## Matching a set mean nearest-neighbour distance within a group of crystals of space group Cm that contain carbon

We look among 11 crystals of space group Cm that contain carbon for a mean nearest-neighbour distance of 2.26 Å within 0.01 Å, calculating one candidate after another with PBEsol in GPAW.

Each candidate's mean atomic mass is known beforehand and given below.

| candidate | mean atomic mass (u) |
|---|---|
| Ta3Si3C5 | 62.47 |
| Si4GeC3 | 27.63 |
| GeSn6C | 99.61 |
| Si2SnC | 46.72 |
| Si5GeSnC | 42.97 |
| Si5GeSnC5 | 32.65 |
| Si5GeC4 | 26.11 |
| Si4Ge5Sn3C4 | 54.98 |
| Mo3Si3C5 | 39.29 |
| GeSn3C2 | 75.46 |
| Si4Ge2Sn3C5 | 48.13 |

Among crystals of space group Cm that contain carbon, a higher mean atomic mass has mostly gone with a larger mean nearest-neighbour distance in earlier results, and the choice follows this. Start with Si4Ge2Sn3C5: 2.04 Å. Too low, hence GeSn3C2, with mean atomic mass 75.46 u, which is higher. It gives 2.26 Å. This is the crystal sought. The search took two runs.